Runs with PBEsol in the unnamed plane-wave code search for the biaxial strain in the (0001) plane that brings the mean nearest-neighbour distance of Nb2AsC (P6_3/mmc) to 2.307 Å, within 0.002 Å. At -2.4, -1.2, 0, +1.2 and +2.4 % a run is possible, and at no other setting.

Run one: 0 %, giving 2.323 Å. The value so far is too high. Since stretching a crystal usually moves its atoms apart, the next setting is -1.2 %. It gives 2.315 Å. From the last two runs, a linear estimate gives roughly -2.4 %. -2.4 % is the nearest setting on offer, and it yields 2.307 Å. Here the search ends, since the result is within the tolerance.